At which biaxial strain in the (0001) plane does LaTi2BiO6 (R32) reach a density of 7.427 g/cm³, within 0.007 g/cm³? This is determined by calculations with PBEsol in SIESTA. Calculations are available only at -0.8, 0, +0.8 and +1.6 %.

Starting value: 7.439 g/cm³ at -0.8 %. The current value is too high. Since stretching a crystal usually lowers its density, the next setting is 0 %, which gives 7.406 g/cm³. The search ends without a match. The target 7.427 g/cm³ lies between the results for the adjacent settings -0.8 % and 0 %, and both are outside the tolerance. -0.8 % comes closest (7.439 g/cm³). A straight line between the two results gives about -0.51 %.